Adjusting biaxial strain in the (100) plane to reach a chosen density in Zn2TeSe (P-4m2)

The task was to determine at which biaxial strain in the (100) plane Zn2TeSe (P-4m2) has a density of 5.32 g/cm³ to within 0.01 g/cm³. I answered it with PBE runs in the unnamed plane-wave code. Calculations can be carried out at -1, -0.5, 0, +0.5 and +1 % and at no other setting.

The first run, at 0 %, gave 5.29 g/cm³. So far the result is too low. It is known that stretching a crystal usually lowers its density. On that basis I continued with -0.5 %, which gave 5.33 g/cm³. The result lies within the tolerance of the target, so no further runs are needed.